### Which of the crystals of space group P-6m2 has the wanted volume per atom

Task: among 10 crystals of space group P-6m2, identify one whose volume per atom is 14.15 Å³ to within 0.30 Å³. The volume per atom is obtained with SevenNet-l3i5 calculations in SevenNet, one crystal at a time. The mean atomic mass, already known for each candidate, is listed below.

```
candidate   mean atomic mass (u)
HfCrN2                        65
ZnCr4GeC2                     46
Zr4AlGeC2                     61
Ga2CO                         42
Al2CO                         20
Nb2AlN3                       42
LiZnB2                        23
In2CO                         64
Cd3AsP                        89
CoPd2RuGe2                    86
```

In earlier results for crystals of space group P-6m2, the mean atomic mass and volume per atom mostly rise together, a higher mean atomic mass going with a larger volume per atom. This shapes the choice.

The first candidate is LiZnB2. Its volume per atom comes out at 10.28 Å³. Below target, so the next candidate has a higher mean atomic mass. This is Ga2CO, at 42 u, giving 11.86 Å³. The linear estimate for the mean atomic mass is about 70 u. The nearest candidate left is HfCrN2 (65 u), giving 10.46 Å³. HfCrN2 does not follow the rule of thumb: its result lies further from the target. Other factors besides the mean atomic mass matter, and we continue. Since the value falls short of the target, we choose a higher mean atomic mass: CoPd2RuGe2 (86 u), which gives 14.00 Å³. That is close enough to the target, so this crystal is the answer.